This section determines the biaxial strain in the (001) plane that brings the density of Ta2SbAsO8 (P1) to 7.224 g/cm³, to within 0.010 g/cm³, using PBEsol as implemented in VASP 6.6.1. Calculations are available only at the settings -1.5, -0.75, 0, +0.75 and +1.5 %.

The first run, at 0 %, gives 7.303 g/cm³. It is established that stretching a crystal usually lowers its density. Since the value so far is too high, the search moved to +0.75 %, where the calculation gave 7.230 g/cm³. The target is met at +0.75 %, where the calculation gives 7.230 g/cm³. This took two runs.